Which biaxial strain in the (001) plane gives ZrHf4N5 (I4/m) a density of 12.38 g/cm³, within 0.03 g/cm³? We answer this with r2SCAN calculations in VASP. We treat the settings as a discrete list: -1.6, -0.8, 0, +0.8 and +1.6 %. A run at any value outside this list is not possible.

A first calculation at 0 % gives 12.53 g/cm³. So far the result is too high. We know that stretching a crystal usually lowers its density. This points us to +1.6 %, and the run there gives 12.21 g/cm³. The last two runs, joined by a straight line, put the target at about +0.75 %. We take +0.8 % as the nearest setting and find 12.37 g/cm³. This result meets the target within the tolerance, and the search ends.